The aim is to find the share of In replaced by Ga at which Y2Sc2In3N7 (Imm2) has a lattice parameter a of 3.2972 Å, to within 0.0080 Å. Calculations were carried out with r2SCAN in the unnamed code. Runs can be carried out at 0, 33.3, 66.7 and 100 % and at no other settings.

The search begins at 33.3 %, where the result is 3.2756 Å. The result lies too low, and one run alone does not indicate the direction of change. A second calculation at 100 % yields 3.1645 Å. The previous step increased the distance from the target. A run on the other side, at 0 %, gives 3.3168 Å. The search ends without a setting that satisfies the tolerance. The target, 3.2972 Å, falls between the results for the adjacent settings 0 % and 33.3 %. Of these, 0 % comes closest, giving 3.3168 Å. Interpolating linearly, the target would be reached at approximately 16 %.